The question here is what share of I replaced by Br brings the density of Cs4ZrHfI12 (R-3m) to 4.754 g/cm³, within 0.020 g/cm³. Runs with PET-OMat-S+D3(BJ) in UPET are used to find it. The data set contains runs for 0, 33.3, 41.7, 91.7 and 100 %, and for no other settings.

At 0 %, the first calculation gives 4.925 g/cm³. The search started at one end of the available settings. That first value is too high, so the remaining candidates all lie on one side, and 33.3 % comes next. Its result is 4.782 g/cm³. A linear estimate from the last two runs gives about 39.8 %. The next run is therefore at 41.7 %, the nearest available setting, and the result is 4.742 g/cm³. This meets the target of 4.754 g/cm³ within the tolerance. The search took three runs in total.